The aim is to find which of 15 crystals of space group Amm2 that contain phosphorus has a band gap of 1.261 eV, to within 0.070 eV. The band gap is calculated with r2SCAN in GPAW, one candidate at a time.

For each candidate, the volume per atom is already known from previous calculations and is tabulated below.

| candidate | volume per atom (Å³) |
|---|---|
| Al2Ga2AsP3 | 21.1 |
| TaNbWP3 | 15.4 |
| Y3Sc3FeP2 | 21.1 |
| Al4SbAs2P | 23.8 |
| Ga2In2AsP3 | 23.6 |
| TaNb2WP4 | 15.5 |
| K4Li2AsP | 29.4 |
| Li5PS4Cl2 | 18.7 |
| TaNbMo2P4 | 15.2 |
| AlIn3SbAs2P | 27.8 |
| Al4SbP3 | 22.6 |
| Ta2Nb2WMoP6 | 15.4 |
| TaNbMoP3 | 15.4 |
| TaRe2WP4 | 14.5 |
| Al2Ga2SbAs2P | 23.8 |

The choice is guided by earlier results for crystals of space group Amm2 that contain phosphorus: within that group, those with a larger volume per atom mostly show a larger band gap.

The search starts with TaNbWP3, which gives 0.000 eV. The result is below the target, which points to a crystal with a larger volume per atom. Al4SbP3, whose volume per atom is 22.6 Å³, gives 0.745 eV. A straight line through the last two results puts the target at a volume per atom of about 27.6 Å³. Of the candidates left, AlIn3SbAs2P comes closest (27.8 Å³), and it gives 0.407 eV. The value for AlIn3SbAs2P departs from the target, contrary to expectation from its volume per atom. Other factors play a part, and the search proceeds. Since the result falls short of the target, K4Li2AsP is chosen next for its larger volume per atom of 29.4 Å³. Its value is 1.256 eV. This is the crystal sought, as its value is close enough to 1.261 eV.